Which of 10 films with (110) faces that contain sulfur has an electron affinity of 2.2 eV, within 0.1 eV? The electron affinity is calculated for one candidate at a time, with PBEsol in VASP. For each candidate, the band gap is already available from earlier calculations.

| candidate | crystal structure | film | band gap (eV) |
|---|---|---|---|
| BaS(110) | – | 11 Å, Ba at the surface | 1.526 |
| Pb2TeS(110) | P4/mmm | 6.3 Å | 0.826 |
| Cd2TeS(110) | – | 9 Å, S at the surface | 0.990 |
| Zr3Sn3Te2S10(110) | – | 8 Å, Te at the surface | 0.296 |
| HgS(110) | zinc blende | 6.3 Å | 0.855 |
| PbSnS2(110) | P4/mmm | 11.7 Å | 0.949 |
| MgS(110) | rock salt | 9.2 Å | 1.419 |
| PdPtS2(110) | Pmm2 | 12.1 Å | 0.255 |
| ZrSnS4(110) | Imma | 5.1 Å | 1.157 |
| Sn2SeS(110) | – | 8 Å, S at the surface | 0.664 |

For films with (110) faces that contain sulfur, earlier results suggest that the band gap and the electron affinity tend to move in opposite directions. Candidates with a larger band gap are therefore expected to have a smaller electron affinity.

The search begins with Pb2TeS(110). Its electron affinity is 3.6 eV. The result lies above the target. The next candidate therefore has a larger band gap: MgS(110), at 1.419 eV, which gives 3.5 eV. Too high. A larger band gap should help, so BaS(110) (1.526 eV) comes next and yields 2.2 eV. This crystal meets the target within the tolerance, which ends the search after three runs.